The question here was which of the 11 crystals of four elements reaches a band gap of 0.5 eV to within 0.1 eV. I used LDA in GPAW and calculated the candidates one after the other. The atomic positions and cell shapes come from a relaxation that I had done before with PBE. Before calculating anything, I listed the known mean atomic mass of every candidate.

```json
[
  {"candidate": "Ba2ZrTiSe6 (Pmm2)", "mean atomic mass (u)": 88.76},
  {"candidate": "K2TaNbO6 (Pmm2)", "mean atomic mass (u)": 44.80},
  {"candidate": "ZrHfTaN3 (P2_1/m)", "mean atomic mass (u)": 82.11},
  {"candidate": "ZnCdSn2Sb4 (Aem2)", "mean atomic mass (u)": 112.78},
  {"candidate": "ZnCd2Se2S (I-4m2)", "mean atomic mass (u)": 80.03},
  {"candidate": "SiGeTeS3 (P2)", "mean atomic mass (u)": 54.08},
  {"candidate": "SrCaZr2O6 (P4/mmm)", "mean atomic mass (u)": 40.61},
  {"candidate": "Al3InAs3P (Pmm2)", "mean atomic mass (u)": 56.44},
  {"candidate": "CsCrP2Se7 (C2)", "mean atomic mass (u)": 72.70},
  {"candidate": "HfSi4GeN8 (I-4)", "mean atomic mass (u)": 33.97},
  {"candidate": "TaNbH2O6 (R3)", "mean atomic mass (u)": 37.19}
]
```

My choice was guided by a trend in earlier results for crystals of four elements: those with a higher mean atomic mass mostly have a smaller band gap. I began the search with ZrHfTaN3 and obtained 0.0 eV. Since the result was below the target, I moved to a lower mean atomic mass and tried CsCrP2Se7 (72.70 u), which gave 0.5 eV. So this is the crystal I was searching for, and I stopped at this point.